We have been determining, by calculation with PBEsol in VASP, which share of As replaced by P gives Al4GaAs5 (I-4) a mean nearest-neighbour distance of 2.412 Å to within 0.005 Å. The calculations could only be carried out at 0, 20, 60, 80 and 100 %, so the answer has to be read from these settings.

We began at 0 % and obtained 2.458 Å. Since the first result was too high and had come from a setting at the edge of the range, every remaining candidate lay on a single side of it. The search moved to 20 %, and this run gave 2.415 Å. Since this is within the tolerance, the search was complete.